Calculations at the PBEsol level in GPAW are used here to find, one by one, which of 15 films that contain silicon has a work function of 4.27 eV, within 0.06 eV. Listed here is mean nearest-neighbour distance for the candidates, as found in earlier calculations.

| candidate | crystal structure | film | mean nearest-neighbour distance (Å) |
|---|---|---|---|
| LuOs2Si2(100) | I4/mmm | 8.2 Å | 2.496 |
| HfTiSi2Ge2(110) | F222 | 6.5 Å | 2.502 |
| VMo2Si5Ge(010) | Cm | 6.8 Å | 2.541 |
| NbSi2(0001) | P6_222 | 13.1 Å | 2.567 |
| Zr2SiGe(100) | Pmn2_1 | 7.6 Å | 2.582 |
| MoSiC2(11-20) | R3m | 4.6 Å | 1.873 |
| YAlSi(100) | Cmcm | 8.0 Å | 2.689 |
| Si3Ge2C(100) | I-4m2 | 5.4 Å | 2.169 |
| CoNiSi3Ge(11-20) | R3m | 3.8 Å | 2.298 |
| TaWSi4(100) | C2/m | 16.0 Å | 2.589 |
| HfTiSi2(100) | – | 7 Å, Hf at the surface | 2.665 |
| Pd2SiGe(100) | Pmn2_1 | 6.9 Å | 2.409 |
| NiSi2(111) | fluorite | 6.2 Å | 2.309 |
| CoSi2(110) | – | 8 Å, Si at the surface | 2.296 |
| Ca3Y2Si5(001) | – | 10 Å, Y at the surface | 2.728 |

For films that contain silicon, earlier results indicate that work function mostly falls where mean nearest-neighbour distance is larger. The search uses this to pick candidates.

1. The search begins with Zr2SiGe(100), which gives 3.59 eV.
2. The value lies below the target. A candidate with a smaller mean nearest-neighbour distance is needed. CoNiSi3Ge(11-20), at 2.298 Å, gives 4.68 eV.
3. Joining the last two results by a straight line gives a mean nearest-neighbour distance of about 2.405 Å. Pd2SiGe(100), with 2.409 Å, is nearest among those left and yields 4.64 eV.
4. Since the result is above the target, NbSi2(0001) is chosen next for its larger mean nearest-neighbour distance of 2.567 Å. Its result is 4.09 eV.
5. Next, HfTiSi2Ge2(110) is chosen, since its mean nearest-neighbour distance of 2.502 Å lies nearest to the 2.515 Å given by a straight line through the last two results. It gives 4.64 eV.
6. From the last two results, a straight line points to a mean nearest-neighbour distance of about 2.546 Å. Closest to that is VMo2Si5Ge(010), with 2.541 Å, which gives 4.26 eV.

With this result the crystal that was looked for has been found.